Which of 9 crystals of space group R-3m has an electronic permittivity of 4.03, within 0.20, is determined by calculating the electronic permittivity for one candidate at a time with r2SCAN in the unnamed code. Earlier calculations give the minimum direct gap of every candidate, as listed in the following table.

```
candidate,minimum direct gap (eV)
Li5NCl2,2.68
YGaN2,2.37
YCuO2,2.95
BaSrTe2,2.58
BaSrO2,3.03
Cs2IBr,4.46
YScIn2N4,2.38
Cs4TiGeCl12,2.57
KBiTe2,1.63
```

For crystals of space group R-3m, earlier results indicate that the electronic permittivity is mostly lower where the minimum direct gap is larger. Candidates are chosen accordingly.

Calculation of the first candidate, Cs4TiGeCl12, yields 2.88.

With the result too low, YGaN2 is calculated next, as its minimum direct gap of 2.37 eV is smaller. The value obtained is 8.07.

A larger minimum direct gap is sought because the last value is too high. The candidate YScIn2N4 (2.38 eV) is taken and gives 8.04.

For the target of 4.03, the minimum direct gap of the wanted crystal is placed between 2.38 eV and 2.57 eV by the results so far and the search rule. No remaining candidate was found in this range. Of the three runs made, the closest result was given by Cs4TiGeCl12, at 2.88.